A value of the shear strain between [1-100] and [0001] is sought for which Pb2SeS (R-3m) has a minimum optical phonon frequency of 30.4 cm⁻¹, within 1.0 cm⁻¹. The minimum optical phonon frequency is calculated with RPBE using SIESTA 5.4.2. The available settings are restricted to 0, +1.5, +3 and +4.5 %.

The first run, at 0 %, gives 40.8 cm⁻¹. At the outermost setting used in the first run, the value came out too high, which leaves only the settings on one side. Of these, +3 % is taken next and gives 25.1 cm⁻¹. From a straight line through the two latest points, the target is expected at about +2.0 %. A run at +1.5 %, the nearest possible setting, gives 30.8 cm⁻¹. With this result inside the tolerance, the search is complete after three runs.

The following table lists every run mentioned in the preceding text, in the sequence in which the runs were made.

```
strain (%)  min. optical phonon at Γ (cm⁻¹)
0                                      40.8
3                                      25.1
1.5                                    30.8
```